This study seeks the share of Mn replaced by Ni that brings the volume per atom of MnPdGe (P-62m) to 14.224 Å³, within 0.050 Å³, by means of AM05 calculations with VASP. Runs could be performed exclusively at 0, 33.3, 66.7 and 100 %, and no intermediate settings were considered.

A first calculation is made at 100 %, giving 13.190 Å³. A result that is too low at the outermost setting leaves only one direction open. The subsequent run therefore used 33.3 %, for which the value was 13.848 Å³. The direction was right but the step too small. A run at 0 %, further along, gives 14.201 Å³. This falls within the tolerance, and the search is accordingly concluded.